Setting biaxial strain in the (100) plane to reach a chosen density in MgSiN2 (Pna2_1)

This brief records a search for the biaxial strain in the (100) plane that brings the density of MgSiN2 (Pna2_1) to 3.157 g/cm³, to within 0.006 g/cm³, using SevenNet-0+D3(BJ) as implemented in SevenNet. Results can be obtained at -3, -2, -1 and 0 %. Intermediate or additional settings are not available.

A first calculation is made at -2 %, with the result 3.229 g/cm³. At this stage the result is too high. It is known that stretching a crystal usually lowers its density. The search therefore moves to 0 %, where the value is 3.153 g/cm³. The target is thereby reached within the tolerance, which ends the search after a total of two runs.